Goal: an effective electron mass of 0.312 mₑ, within 0.020 mₑ, among 9 crystals that contain scandium. Candidates are calculated singly with rev-vdW-DF2 in VASP. Before these calculations, all structures were relaxed with a different method, PBEsol.

From earlier calculations, the candidates have the following band gaps:

| candidate | structure | band gap (eV) |
|---|---|---|
| La2ScAlO6 | P4/mmm | 2.963 |
| ScAlInN3 | P3m1 | 1.692 |
| ScInO3 | P6_3/mmc | 2.415 |
| Lu4ScAl2GaO12 | R3 | 3.891 |
| ScIn5N6 | Cm | 0.469 |
| Sc2AlIn3N6 | Cm | 1.266 |
| ScInN2 | R3m | 1.302 |
| Sc2GaInO6 | P-3m1 | 2.211 |
| ScInN2 | Pmmn | 1.764 |

Earlier results for crystals that contain scandium show that those with a larger band gap mostly have a larger effective electron mass. This guides the choice of the next candidate. First comes ScIn5N6, whose effective electron mass is 0.085 mₑ. The result is too low. With a larger band gap of 1.266 eV, Sc2AlIn3N6 is next and gives 0.196 mₑ. From a straight line through the two latest results, the target lies at a band gap of roughly 2.099 eV. We take Sc2GaInO6, with 2.211 eV, and obtain 0.295 mₑ. Its value matches the target of 0.312 mₑ within the tolerance, so this is the crystal we were looking for.